**Which value of the pressure brings BaLa2TiO6 (R32) to the wanted minimum direct gap**

To see where the minimum direct gap of BaLa2TiO6 (R32) comes to 2.23 eV within 0.01 eV, I varied the pressure and calculated each case with PBE in GPAW. The settings available to me are 0, 2, 4 and 8 GPa, and nothing in between.

At 0 GPa, the first result was 2.27 eV. The value from my first run was too high, and that run had used the last setting available in that direction. That left one side only, so I tried 4 GPa and got 2.20 eV.

Following a straight line through the last two results, I expected the target near 2.3 GPa. So I tried 2 GPa, the nearest setting, and got 2.23 eV. That falls within the tolerance, so I did not need further runs. It took three runs in all.